The question is at which strain along [001] under uniaxial stress the volume per atom of ZrHf3O8 (Amm2) reaches 11.119 Å³. A tolerance of 0.010 Å³ is allowed. Calculations with PBEsol in VASP 6.6.1 answer it. The available settings are 0, +1, +2 and +3 %. No others can be used.

At +1 %, the first run yields 10.951 Å³.

The value so far is too low. We know that stretching a crystal usually gives it more volume. The next setting is therefore +3 %. It gives 11.124 Å³.

This is within the tolerance. The search ends.